# A crystal with a chosen substitution energy among carbon-doped crystals that contain nitrogen

Which of 10 carbon-doped crystals that contain nitrogen has a substitution energy of 3.36 eV, within 0.10 eV? Runs with PBEsol in GPAW 26.7.0 test one candidate at a time. The candidates and their change in volume per atom, as known from earlier calculations, are as follows.

```
candidate  crystal structure                     defect  change in volume (%)
AlN                rock salt  C-doped, cell of 32 atoms                  1.06
Al3NO3                  R-3m  C-doped, cell of 28 atoms                  1.36
ScInN2                P4/mmm  C-doped, cell of 32 atoms                  0.51
Ge3N4                  Fd-3m  C-doped, cell of 28 atoms                  0.97
ZrN                rock salt  C-doped, cell of 32 atoms                  0.51
MoN                   P6_3mc  C-doped, cell of 32 atoms                  0.21
Si2GeN4                 Imma  C-doped, cell of 28 atoms                  1.09
HfN                rock salt  C-doped, cell of 32 atoms                  0.47
Si3Ge3N8                  Cc  C-doped, cell of 28 atoms                  1.04
Si3N4                  I-43d  C-doped, cell of 28 atoms                  1.18
```

For carbon-doped crystals that contain nitrogen, earlier results link change in volume per atom and substitution energy. A larger change in volume per atom mostly comes with a higher substitution energy. The choice below follows this. The first candidate, C-doped MoN, gives 1.11 eV. Too low. So the next candidate has a larger change in volume per atom. This is C-doped Ge3N4, at 0.97 %. Result: 3.31 eV. It matches 3.36 eV within the tolerance. The search ends with this crystal.